Among 12 crystals of space group Cmmm, I searched for one with a maximum zone-centre phonon frequency without LO shift of 391.96 cm⁻¹, within 30.00 cm⁻¹. The calculations used SevenNet-0 in SevenNet, one candidate per run.

Each candidate's mean atomic mass is already available. I list them below.

<table>
<tr><th>candidate</th><th>mean atomic mass (u)</th></tr>
<tr><td>Ba3ZrSn2O9</td><td>59.0</td></tr>
<tr><td>MgSn3</td><td>95.1</td></tr>
<tr><td>MgTa2O6</td><td>53.6</td></tr>
<tr><td>Nb5MoN6</td><td>53.7</td></tr>
<tr><td>Sr2Cl2O</td><td>52.4</td></tr>
<tr><td>CoAg3</td><td>95.6</td></tr>
<tr><td>Sr2I2O</td><td>89.0</td></tr>
<tr><td>Sr2Br2O</td><td>70.2</td></tr>
<tr><td>YAl7N8</td><td>24.4</td></tr>
<tr><td>CoCu</td><td>61.2</td></tr>
<tr><td>La3TiAl2O9</td><td>44.2</td></tr>
<tr><td>CrW2O9</td><td>47.0</td></tr>
</table>

Earlier results tell us something about crystals of space group Cmmm. When the mean atomic mass is higher, the maximum zone-centre phonon frequency without LO shift is mostly lower. I relied on that.

CoAg3 came first. Its maximum zone-centre phonon frequency without LO shift is 212.01 cm⁻¹. That is too low. So the next candidate has a lower mean atomic mass: Sr2Br2O, at 70.2 u. It gives 362.61 cm⁻¹. That settles it, after two runs in total.